The minimum optical phonon frequency of crystals with the Heusler structure that contain germanium and a search for a chosen value

I tried to identify which of 12 crystals with the Heusler structure that contain germanium has a minimum optical phonon frequency matching 226.7 cm⁻¹ within 6.0 cm⁻¹. For this I ran PBEsol calculations in the unnamed plane-wave code, one candidate at a time.

For each candidate, the mean nearest-neighbour distance is known from earlier calculations, as shown in the following table.

\begin{tabular}{lr}
\hline
candidate & mean nearest-neighbour distance (Å) \\
\hline
ZnNi2Ge & 2.48 \\
MgNi2Ge & 2.53 \\
VRuGe2 & 2.63 \\
TiCo2Ge & 2.50 \\
LiPd2Ge & 2.59 \\
Ir2SiGe & 2.62 \\
MnRu2Ge & 2.57 \\
LiGa2Ge & 2.83 \\
RuWGe2 & 2.65 \\
CrCo2Ge & 2.45 \\
MnPd2Ge & 2.65 \\
MnNi2Ge & 2.48 \\
\hline
\end{tabular}

I chose the next candidate based on earlier results for crystals with the Heusler structure that contain germanium, where a larger mean nearest-neighbour distance usually comes with a lower minimum optical phonon frequency.

I started with TiCo2Ge, which gave 215.1 cm⁻¹.

Since the result was below the target, I moved to a smaller mean nearest-neighbour distance and tried ZnNi2Ge (2.48 Å), which gave 147.8 cm⁻¹.

The result for ZnNi2Ge moved away from the target, against the rule of thumb, so the mean nearest-neighbour distance is clearly not all that matters. I continued the search anyway. To bring the result up, I went to CrCo2Ge, which has a smaller mean nearest-neighbour distance (2.45 Å). Its result was 224.4 cm⁻¹.

This crystal matches the target of 226.7 cm⁻¹ within the tolerance, which ended my search.